The biaxial strain in the (001) plane is sought at which the minimum optical phonon frequency of BaAl4 (I4/mmm) comes to 77 cm⁻¹, to within 1 cm⁻¹. Runs use PET-OMAD-S with UPET. Calculations are available only at -1.5, -0.75, 0, +0.75 and +1.5 %.

First run: -0.75 %, giving 75 cm⁻¹. The value lies below the target, and a probe at -1.5 % follows to find the direction. It returns 81 cm⁻¹. The target of 77 cm⁻¹ lies between the results for -1.5 % and -0.75 %, which are neighbouring settings, but neither result is within the tolerance. The closest is -0.75 %, with 75 cm⁻¹. A straight line between the two results reaches the target at about -1.00 %.